# Matching a required band gap within crystals of space group P4/nmm

The question is which of these 15 crystals of space group P4/nmm has a band gap of 4.9 eV, within 0.2 eV. The band gap is calculated with HSE06@PBE in GPAW 26.7.0, one candidate at a time. The crystal structures were relaxed with PBE+D3(BJ) beforehand, and these calculations use those geometries.

The table below gives the known mean atomic mass of each candidate.

```
candidate  mean atomic mass (u)
CaHBr                        40
LuIO                        106
SrCaF4                       34
LaBiS2O                      86
CaSnF4                       39
NaHO                         13
SrHI                         72
BiBrO                       102
SrHBr                        56
SrHCl                        41
ZnSe                         72
LiInO2                       38
CaCdF4                       38
Sb2S2O                       65
LiHO                          8
```

The choice follows a trend seen in earlier results for crystals of space group P4/nmm: those with a higher mean atomic mass mostly have a smaller band gap.

The first candidate is ZnSe, with a band gap of 2.5 eV. That is too low, so the next pick has a lower mean atomic mass: SrCaF4, with 34 u. It gives 7.5 eV. From the last two results, the linear estimate is a mean atomic mass of about 54 u. Among those left, SrHBr is nearest with 56 u. It gives 4.8 eV. That matches the target within the tolerance, so the search stops with this crystal.